Question: at what biaxial strain in the (100) plane does the density of TiFeO3 (Pnma) reach 4.75 g/cm³, within 0.01 g/cm³? I answered this with SevenNet-l3i5 calculations in SevenNet 0.13.0. The setting can only take the values -1, 0, +1 and +2 %.

Starting at 0 % gives 4.86 g/cm³. The value so far is too high. Since stretching a crystal usually lowers its density, the next setting to try is +1 %, which gives 4.80 g/cm³.

A straight-line estimate through the last two runs gives about +1.8 %. Running the nearest setting, +2 %, yields 4.75 g/cm³. This meets the target within the tolerance. Total: three runs.

Each run mentioned above is listed below, in the order it was performed.

<table>
<tr><th>strain (%)</th><th>density (g/cm³)</th></tr>
<tr><td>0</td><td>4.86</td></tr>
<tr><td>1</td><td>4.80</td></tr>
<tr><td>2</td><td>4.75</td></tr>
</table>